The task is to find the biaxial strain in the (001) plane that brings the in-plane stress of Ni2Cu3 (C2/m) to −6.24 GPa, within 0.50 GPa. Calculations with PBE in VASP 6.6.1 answer it. At present the workflow accepts just the settings -2.4, -1.2, +1.2 and +2.4 %.

The first run, at +1.2 %, gives 2.52 GPa.

The last run leaves the value too high. It is known that more stretching needs more tensile stress. Accordingly, the next run takes −2.4 %, giving −6.15 GPa. This is within the tolerance, so the search ends.